Crystals that contain scandium: selection by minimum direct gap

Search across 13 crystals that contain scandium. Target minimum direct gap: 1.896 eV ± 0.100 eV. Each candidate is run with LAK in VASP 6.6.1.

Mean nearest-neighbour distance of the candidates, from earlier calculations:

```
candidate	structure	mean nearest-neighbour distance (Å)
YSc2InN4	P2/m	2.3103
YSc2Al2N5	R3m	2.1901
Sc2Si2O7	C2/m	1.7112
ScTaO4	Cmmm	2.0104
KScTi2O6	Amm2	1.9870
Y2ScN3	Immm	2.3664
YSc2N3	I4/mmm	2.2468
ScGaN2	P4/mmm	2.2108
ScAl3N4	Cm	1.9120
ScBiO3	R3m	2.1549
ScTaPb2O6	Amm2	2.0531
Ba2ScTaO6	Pmm2	2.1688
ScN	P6_3/mmc	2.1673
```

Earlier results on crystals that contain scandium show a trend: where mean nearest-neighbour distance is larger, minimum direct gap is mostly smaller. Candidates are chosen with this in mind. Run 1, Ba2ScTaO6: 2.276 eV. This is too high, so a crystal with a larger mean nearest-neighbour distance comes next: ScGaN2, whose mean nearest-neighbour distance is 2.2108 Å. It gives 0.811 eV. Straight-line estimate for mean nearest-neighbour distance: 2.1797 Å. Of the remaining crystals, YSc2Al2N5 (2.1901 Å) comes closest. Result 1.917 eV. YSc2Al2N5 meets the target with 1.917 eV, after three runs.